Candidate search by substitution energy across chlorine-doped crystals

This memo reports a search among 14 chlorine-doped crystals for one with a substitution energy of 0.61 eV, to within 0.07 eV. Candidates are calculated one after another with MACE-MPA-0+D3(BJ) using MACE. Earlier calculations give the distance to the site's neighbours for every candidate, as listed below.

| candidate | crystal structure | defect | mean distance to neighbours (Å) |
|---|---|---|---|
| HgO | P3_221 | Cl-doped, −0.75% biaxial strain in the (0001) plane, cell of 24 atoms | 2.47 |
| WMoSe2S2 | P3m1 | Cl-doped, cell of 24 atoms | 2.53 |
| Sb4Te5Se | P2/m | Cl-doped, cell of 40 atoms | 3.13 |
| ZnTe | wurtzite | Cl-doped, cell of 36 atoms | 2.73 |
| WS2 | P6_3/mmc | Cl-doped, +2.4% biaxial strain in the (0001) plane, cell of 24 atoms | 2.48 |
| GeTe2O6 | P2_1/c | Cl-doped, cell of 36 atoms | 2.56 |
| KBr | CsCl type | Cl-doped, cell of 32 atoms | 3.36 |
| Zn3Cd2O5 | Cm | Cl-doped, cell of 30 atoms | 2.53 |
| ZrHf2S6 | P-3m1 | Cl-doped, cell of 36 atoms | 2.66 |
| Sn4Se3S5 | Cm | Cl-doped, cell of 24 atoms | 2.76 |
| HfSe2 | CdI2 type | Cl-doped, cell of 27 atoms | 2.68 |
| Mo2Se3S | P3m1 | Cl-doped, cell of 24 atoms | 2.53 |
| SbSBr | Pnma | Cl-doped, cell of 24 atoms | 2.79 |
| ZnCdSeS | P3m1 | Cl-doped, cell of 32 atoms | 2.65 |

Guided by earlier results for chlorine-doped crystals, where a larger distance to the site's neighbours mostly came with a lower substitution energy, the search picks candidates accordingly.

A first calculation for Cl-doped Mo2Se3S returns 0.41 eV. Since the result falls short, Cl-doped HgO is chosen for its smaller distance to the site's neighbours of 2.47 Å. Result: 0.63 eV. Target of 0.61 eV met. This crystal is the one the search was after.